At which strain along [110] under uniaxial stress does the uniaxial stress of AlNi (CsCl type) reach -4.57 GPa? We allow a tolerance of 0.50 GPa and find the answer with PBEsol calculations in the unnamed code. To answer this, we work with a short list of settings: -2, -1, +1 and +2 %. No other settings can be used for the runs.

Our first calculation is at +1 %, and the result is 2.52 GPa. The value so far is too high. We know that more stretching needs more tensile stress, so the next setting should lie on the side this points to. We try -2 %, which gives -4.83 GPa. This is close enough to the target of -4.57 GPa, so the search ends after two runs.